The task is to find, among 11 crystals of space group P4mm, one with a Debye temperature of 396.3 K, give or take 10.0 K. Each candidate is calculated in turn with PET-OMAD-S in UPET. Earlier calculations already give the mean nearest-neighbour distance of each candidate. The table below lists them.

```
candidate,mean nearest-neighbour distance (Å)
WSeO6,1.7205
Hf2Si2SeS,2.6172
Ca2LaPC,2.4758
TaVSi2As2,2.5479
TiAlAg2,2.7797
Zr2Nb2CN3,2.1898
Mg2ZnGeS4,2.5583
Li2Cu2TeSe,2.5945
InAg9AuSn,2.8894
Ta2CuRu,2.6349
Cu2Ag2TeSe,2.6626
```

Among crystals of space group P4mm, a larger mean nearest-neighbour distance usually goes with a lower Debye temperature. The search uses this as a guide.

First up is TiAlAg2, with a result of 317.9 K. That is too low, so the next candidate should have a smaller mean nearest-neighbour distance. The choice is Hf2Si2SeS, whose mean nearest-neighbour distance is 2.6172 Å. It gives 392.1 K. The result falls within the tolerance. This is the crystal the search set out to find.